Using SCAN in VASP, runs at several settings of pressure are made until the band gap of RbPbI2Br (Pmmm) lies within 0.2 eV of 0.8 eV. All structures come from an earlier relaxation with LDA, a different method. The setting must be one of 0, 2, 4 and 8 GPa, as no other runs are possible.

At 4 GPa, the first run gives 1.3 eV. Since the value is too high and a single run gives no direction, a second run follows at 0 GPa, with 2.2 eV. A straight line through the last two runs reaches the target at about 6.2 GPa. The nearest available setting is 8 GPa, which gives 0.5 eV. As the target of 0.8 eV sits between the results of the neighbouring settings 4 GPa and 8 GPa and neither is within the tolerance, no setting fits. 8 GPa is the closer of the two, at 0.5 eV. Drawing a straight line between the two results, the target would be met at about 6.5 GPa.

The table below collects every run from the steps above, in the order they were carried out.

```
pressure (GPa)  band gap (eV)
4                         1.3
0                         2.2
8                         0.5
```